The task is to find, among 16 crystals of space group Amm2, a crystal whose effective hole mass is 0.43 mₑ to within 0.09 mₑ. The effective hole mass is computed with PBEsol in VASP, one crystal after another. Earlier calculations give the band gap of each candidate, as listed in the table below.

| candidate | band gap (eV) |
|---|---|
| Ga3AlN4 | 2.20 |
| SnPbBiSbCl2O4 | 1.76 |
| Cs2AgAuO2 | 1.42 |
| Li8GeSnO8 | 3.21 |
| ZrHf6SnO16 | 3.92 |
| Zn3HgTe4 | 0.50 |
| NaLiB2H8 | 6.35 |
| AlGa3P4 | 1.44 |
| TiSnPb2O6 | 2.20 |
| Mg2CrMoO8 | 2.58 |
| K2TaVO6 | 1.93 |
| Na3LiCr2O8 | 2.67 |
| Ga4AsP3 | 1.25 |
| KTi2BiO6 | 2.44 |
| Al2Ga2AsP3 | 1.23 |
| Sc2Al3GaN6 | 1.51 |

For crystals of space group Amm2, earlier results suggest a simple rule: a larger band gap usually means a larger effective hole mass. We let this rule steer the search.

Starting with TiSnPb2O6, we find an effective hole mass of 0.56 mₑ.

The value exceeds the target. Next is K2TaVO6, with a smaller band gap, namely 1.93 eV. The calculation gives 1.51 mₑ.

Against the expected trend, K2TaVO6 takes us further from the target. The band gap alone does not decide the outcome, and we go on. Being too high, the result points towards a smaller band gap. The choice falls on Zn3HgTe4 (0.50 eV), which gives 0.11 mₑ.

Fitting a straight line to the last two results points to a band gap of about 0.83 eV. The nearest candidate left is Al2Ga2AsP3 with 1.23 eV, and we find 0.23 mₑ.

With the value too low, the next choice is Sc2Al3GaN6, which has a larger band gap of 1.51 eV and gives 0.46 mₑ.

This crystal matches the target of 0.43 mₑ, and the search ends after five runs.